Which of 8 crystals of three elements has a density of 10.27 g/cm³, within 0.20 g/cm³? The density is calculated for one candidate at a time with r2SCAN in the unnamed code.

The mean atomic mass, already known, is listed for each candidate below.

```
candidate  structure  mean atomic mass (u)
AlCuSe2     P6_3/mmc                 62.12
InNi2Bi         P4mm                110.30
Sc6C5N          C2/m                 28.65
LaAl2Sb2       P-3m1                 87.28
V2Cd2O7         C2/m                 39.88
Lu2Si2O7        C2/m                 47.10
MgCuO2          Amm2                 29.96
TaRhW2        P4/mmm                162.88
```

In earlier results for crystals of three elements, those with a higher mean atomic mass were mostly the ones with a higher density. This is used to pick the next candidate. The search begins with TaRhW2, which gives 16.91 g/cm³. For LaAl2Sb2, chosen for its lower mean atomic mass of 87.28 u after a result that was too high, the calculation gives 5.33 g/cm³. The last two results, joined by a straight line, point to a mean atomic mass of about 119.53 u. Taking InNi2Bi (110.30 u), the closest remaining, gives 10.33 g/cm³. InNi2Bi meets the target with 10.33 g/cm³, after three runs.